Among 14 crystals with the rock-salt structure, which one has a degree of spin polarisation near the Fermi level of 54.62 % (within 3.00 %)? We compute candidates singly with PBEsol in FLEUR.

The mean atomic mass is known beforehand for every candidate, as the table shows.

| candidate | mean atomic mass (u) |
|---|---|
| TmAs | 122 |
| MnTe | 91 |
| ErP | 99 |
| GdP | 94 |
| TbS | 95 |
| TbTe | 143 |
| DyAs | 119 |
| MnSe | 67 |
| CoH | 30 |
| FeSi | 42 |
| TbBi | 184 |
| PrN | 77 |
| MnO | 35 |
| EuS | 92 |

Earlier results for crystals with the rock-salt structure show that those with a higher mean atomic mass mostly have a higher degree of spin polarisation near the Fermi level. We use this to guide the choice. The search begins with PrN and obtains 92.63 %. Since the value is too high, we choose CoH, with a lower mean atomic mass of 30 u, and obtain 55.17 %. This meets the target 54.62 %, so this crystal is the one we look for. The search ends after two runs.